Task: find which of 11 crystals that contain aluminium has a density of 4.87 g/cm³, within 0.20 g/cm³. The density is calculated for one candidate at a time with PBEsol in VASP 6.6.1. The following table gives the mean atomic mass of every candidate, known in advance.

| candidate | mean atomic mass (u) |
|---|---|
| YScAlN3 (P2/m) | 33.8 |
| LiAlTe2 (P3m1) | 72.3 |
| AlGaIn2N4 (Cmmm) | 47.8 |
| Al5BP2N4 (P3m1) | 22.0 |
| GaAlSb2 (P3m1) | 85.1 |
| Al2B2PN3 (Cm) | 18.6 |
| ErAl3 (Cu3Au type) | 62.1 |
| Al6GaSb2As5 (R3m) | 60.7 |
| AlCu3Rh2O6 (C2/m) | 43.3 |
| AlGaRh2 (R-3m) | 75.6 |
| GaAlN2 (Cmmm) | 31.2 |

Within crystals that contain aluminium, candidates with a higher mean atomic mass have mostly shown a higher density in earlier results, which directs the selection.

First, AlGaRh2 is calculated. Its density is 9.47 g/cm³. To lower the result, Al2B2PN3 is tried, with a lower mean atomic mass of 18.6 u. It gives 2.88 g/cm³. A straight line through the last two results puts the target at a mean atomic mass of about 35.8 u. Of the remaining candidates, YScAlN3 comes nearest (33.8 u) and gives 4.94 g/cm³. This crystal is the match, found after three runs.